Crystals that contain silicon with a chosen volume per atom

The aim is to find, among 8 crystals that contain silicon, a crystal whose volume per atom is 15.38 Å³, to within 0.20 Å³. Candidates are calculated one after the other using r2SCAN in the unnamed plane-wave code.

The table below gives the known mean atomic mass for each candidate.

| candidate | mean atomic mass (u) |
|---|---|
| Si3B (Cu3Au type) | 23.77 |
| YSi (rock salt) | 58.50 |
| Si2F (P6/mmm) | 25.06 |
| SiC (rock salt) | 20.05 |
| GaSi2 (cubic Laves) | 41.96 |
| VSi2 (P6_422) | 35.70 |
| Si3Ge (Cu3Au type) | 39.22 |
| Ru2Si (Pnma) | 76.74 |

As a guide, earlier results show that crystals that contain silicon with a higher mean atomic mass mostly have a larger volume per atom. First up is Si3B, with a result of 11.74 Å³. That is below the target. Next comes Si3Ge, with a higher mean atomic mass of 39.22 u, and it gives 15.49 Å³. The result falls within the tolerance, so this crystal is the answer and no more candidates need checking.